Picking a crystal by density among crystals of space group Cm

In this exercise, the density of 12 crystals of space group Cm is calculated one at a time with rev-vdW-DF2 in VASP until one comes within 0.20 g/cm³ of 6.50 g/cm³. For every candidate, the mean atomic mass is already available:

| candidate | mean atomic mass (u) |
|---|---|
| GaIn7Se8 | 94.08 |
| Ga4Te5Se | 99.59 |
| AlB4AsN4 | 20.12 |
| MoTeN3F3 | 40.32 |
| TiMoSnTe6 | 114.24 |
| GeBiSbTe4 | 130.54 |
| Bi3SbTe3SeS2 | 127.46 |
| W2Mo2Te7S | 123.74 |
| BiSbTeSeS | 113.87 |
| TiWMo2Te8 | 120.37 |
| CuGeO2 | 42.04 |
| ReWMo2S8 | 68.20 |

Earlier results for crystals of space group Cm show that those with a higher mean atomic mass mostly have a higher density, and this guides the choice.

Starting with CuGeO2, the result is 5.96 g/cm³. The result is too low, so the search moves to a higher mean atomic mass. For ReWMo2S8, with 68.20 u, the value is 6.41 g/cm³. Since the result lies within the tolerance, the search is over and this crystal is the one sought.